Which of these 15 films with (100) faces comes to a minimum direct gap of 3.229 eV, within 0.100 eV? Each is calculated in turn with PBEsol using VASP.

For each candidate, the mean nearest-neighbour distance is already known from previous calculations:

```
candidate	crystal structure	film	mean nearest-neighbour distance (Å)
MgZn3Hg2O6(100)	C2	10.1 Å	1.958
Sr2HfSnO6(100)	I4/m	5.7 Å	2.078
Mg2CdO3(100)	C2/m	13.2 Å	2.122
ZrTiO4(100)	Pmma	3.9 Å	1.896
RbO(100)	Immm	8.3 Å	2.105
NbAlO4(100)	C2/m	5.8 Å	1.840
Ga3In2Sb5(100)	Imm2	8.9 Å	2.678
LiSbBr2F2(100)	Pmn2_1	3.9 Å	2.146
GaInSb2(100)	Pmn2_1	6.7 Å	2.687
AlGa2As2N(100)	I-4m2	3.7 Å	2.144
AlGaInSb3(100)	Imm2	4.4 Å	2.652
TiO2(100)	rutile	4.6 Å	1.816
Al2InSb3(100)	I-4m2	11.1 Å	2.690
AgBiTeO(100)	P4/nmm	4.1 Å	2.406
Al3GaO6(100)	–	12 Å, Ga at the surface	1.798
```

The choice of candidate follows a pattern seen earlier for films with (100) faces. Where the mean nearest-neighbour distance is larger, the minimum direct gap is mostly smaller.

We begin with Mg2CdO3(100). Its minimum direct gap comes out as 2.017 eV.

Too low. The next candidate should have a smaller mean nearest-neighbour distance, so we take TiO2(100) (1.816 Å). Its result is 3.271 eV.

Its value matches the target of 3.229 eV within the tolerance, so this is the crystal the search looked for.